Goal: a maximum zone-centre phonon frequency without LO shift of 599 cm⁻¹ (within 3 cm⁻¹) for ScZnAlC2 (P-4m2), to be reached by adjusting the pressure. All runs used PBEsol in VASP 6.6.1. Settings available for the runs: 0, 4, 8 and 12 GPa. Nothing in between could be run.

The first run, at 0 GPa, gave 562 cm⁻¹.

The result of the first run, made at an end of the range of settings, was too low. That left only the settings on one side. 4 GPa was tried next and gave 583 cm⁻¹.

A linear estimate placed the target at about 7.0 GPa. The run was made at 8 GPa instead, as the nearest possible setting, and gave 601 cm⁻¹.

That met the target within the tolerance. The search was closed after three runs.